For NaBi (P4/mmm), the task is to tune the pressure until the lattice parameter a is 3.3891 Å, within 0.0020 Å. Each setting is calculated with r2SCAN in GPAW. The calculations can be done at 0, 0.5, 1 and 1.5 GPa and at no other settings.

The search begins at 0 GPa, with a result of 3.4155 Å. Our current value was too high. Physics helps here: pressure usually shortens the lattice parameters. That fixes the side of the next setting, 1 GPa, and the run there gave 3.3885 Å. That meets the target of 3.3891 Å within the tolerance, which ends the search after two runs. Interpolated between the calculated points, the value 3.3891 Å is reached at roughly 0.978 GPa.